Target: a minimum direct gap of 0.65 eV for ZnCdSe2 (P3m1), within 0.01 eV. Setting: strain along [1-100] under uniaxial stress. Method: PBEsol in VASP. The available settings are limited to -3, -2, -1 and 0 %.

We start at −3 %, which gives 0.54 eV. Run one used an extreme setting, and its value was too low. That leaves settings on one side only, and −2 % comes next, giving 0.58 eV. The last two runs, joined by a straight line, suggest about −0.2 %. At 0 %, the nearest setting on offer, the result is 0.64 eV. That falls within tolerance, which finishes the search in three runs.